This search asks which strain along [1-100] under uniaxial stress gives Ga2InN3 (P3m1) a volume per atom of 12.638 Å³, with a tolerance of 0.010 Å³. The answer comes from a series of calculations with PBEsol in VASP. Only -2.4, -1.2, 0, +1.2 and +2.4 % are available as settings for the runs, and any answer must be chosen from among them.

To get started, we calculate at 0 % and obtain 12.703 Å³. Because the current value is too high, we need to push it the other way. Here a basic physical fact helps: stretching a crystal usually gives it more volume. Following it, we choose -2.4 % and obtain 12.565 Å³.

Using a straight line through the last two points, we estimate that the target lies at about -1.1 %. The run at -1.2 %, the nearest available setting, yields 12.633 Å³. The result lies within the tolerance, which means the search is finished. Reaching 12.638 Å³ took three runs.